Finding the biaxial strain in the (001) plane at which YSc2N3 (C2/m) reaches a target maximum zone-centre phonon frequency without LO shift

Exercise: at which biaxial strain in the (001) plane does the maximum zone-centre phonon frequency without LO shift of YSc2N3 (C2/m) reach 619.9 cm⁻¹, within 0.8 cm⁻¹? Calculations with MACE-MPA-0+D3(BJ) in MACE answer this. Runs are possible only at 0, +0.5, +1 and +1.5 %.

Start at 0 %: the result is 631.1 cm⁻¹.

Too high already at the end setting: this leaves only the settings on one side. Trying +0.5 % next gives 625.5 cm⁻¹.

By a straight line through the last two runs, the target lies at about +1.00 %. Running +1 %, the closest available, yields 619.9 cm⁻¹.

This is within the tolerance, and the search stops here, after three runs.